Candidates from crystals of three elements for a required volume per atom

Candidates: 15 crystals of three elements. Wanted: a volume per atom of 9.896 Å³, allowing 0.600 Å³. Each is calculated in turn with LDA in SIESTA.

Before starting, the mean atomic mass of each crystal is available, as follows.

| candidate | mean atomic mass (u) |
|---|---|
| W2TeSe3 (Pmc2_1) | 122 |
| HfWO4 (Pc) | 71 |
| AuSnSb (Pmn2_1) | 146 |
| AlIn2As3 (I-4m2) | 80 |
| Hf2W3N5 (I4/mmm) | 98 |
| LiSc2Ru (Heusler) | 49 |
| SrGeS3 (cubic perovskite) | 51 |
| MgAgF3 (cubic perovskite) | 38 |
| NbWS4 (Cm) | 67 |
| Si3Ge3N8 (R-3m) | 30 |
| CdPbS2 (Pmmn) | 96 |
| Ga2AsP (Cm) | 61 |
| GaCuO2 (R-3m) | 41 |
| Sc3Al2N5 (Immm) | 26 |
| Al4AsN3 (P3m1) | 28 |

For crystals of three elements, a higher mean atomic mass has mostly gone with a larger volume per atom in earlier results. This guides the choice here. The first crystal calculated is Al4AsN3, giving 12.907 Å³. Going to a lower mean atomic mass because the value is too high: Sc3Al2N5, mean atomic mass 26 u, result 9.840 Å³. This is the crystal sought (target 9.896 Å³). Search stopped after two runs.